Which biaxial strain in the (110) plane gives TaRu (P4/mmm) a density of 14.72 g/cm³, within 0.02 g/cm³? We find out by calculation with PBE in SIESTA. Only the settings -1, 0, +1 and +2 % are open to us.

First run: at +2 %, the result is 14.38 g/cm³. At this point the value is too low. A known fact helps here: stretching a crystal usually lowers its density. It points the search toward 0 %. The value for 0 % is 14.59 g/cm³. Fitting a straight line to the last two runs gives about −1.2 %. So the next run is at −1 %. It gives 14.71 g/cm³. This meets the target within the tolerance. The search took three runs.